### Finding the biaxial strain in the (100) plane that gives Ba3Ti2SnO9 (P4/mmm) the wanted volume per atom

The question here is what biaxial strain in the (100) plane brings the volume per atom of Ba3Ti2SnO9 (P4/mmm) to 13.78 Å³, to within 0.02 Å³. Calculations with SevenNet-l3i5 in SevenNet 0.13.0 answer it. For this check, the available settings are 0, +0.8, +1.6 and +2.4 %, so the answer has to come from one of those.

At 0 % the result is 13.64 Å³. The value so far is too low. Since stretching a crystal usually gives it more volume, the next run goes to +1.6 %, which gives 13.93 Å³. A straight line through the last two runs reaches the target at about +0.77 %. The nearest available setting is +0.8 %, which gives 13.78 Å³. Close enough to the target of 13.78 Å³. Done after three runs.